This section looks for a crystal among 10 crystals that contain chlorine whose minimum direct gap is 5.8 eV, within 0.2 eV. Candidates are calculated one after another with PBE0@PBE in GPAW. The geometries come from an earlier relaxation with r2SCAN. The mean atomic mass is already known for every candidate and is listed below.

```
candidate    structure  mean atomic mass (u)
KClO3           P2_1/m                 24.51
Cs2RbBiCl6       Fm-3m                 77.30
CsTlCl3          Fm-3m                 88.73
CsClO4           F-43m                 38.73
Ca6As3Br2Cl       P31m                 55.04
Na3YCl6          Fm-3m                 37.06
BaMgCl2F2           Cm                 45.09
PbClF           P4/nmm                 87.22
PbBrCl          P4/nmm                107.52
BaCl2             Pnma                 69.41
```

Earlier results for crystals that contain chlorine show that those with a higher mean atomic mass mostly have a smaller minimum direct gap. This guides the choice of candidates. For BaCl2, the first candidate, the result is 7.1 eV. With the result too high, CsTlCl3 follows, having a higher mean atomic mass of 88.73 u. It gives 3.0 eV. A straight line through the last two results puts the target at a mean atomic mass of about 75.54 u. Of the remaining candidates, Cs2RbBiCl6 comes nearest (77.30 u), and it gives 5.7 eV. The search ends here, since this crystal meets the target of 5.8 eV.